Calculations with PBE in FLEUR are used to determine the biaxial strain in the (001) plane at which SiGe2 (C2/m) has a minimum direct gap of 1.066 eV, within 0.010 eV. Before these calculations, all structures had been relaxed using PBEsol. Runs can be carried out at -0.5, 0, +0.5 and +1 %, and at no other settings.

Starting at 0 %, the calculation returns 1.016 eV. With the result below the target and no direction yet known, a second run at −0.5 % is needed. It gives 1.063 eV. Since the target of 1.066 eV is met within the tolerance, the search stops here.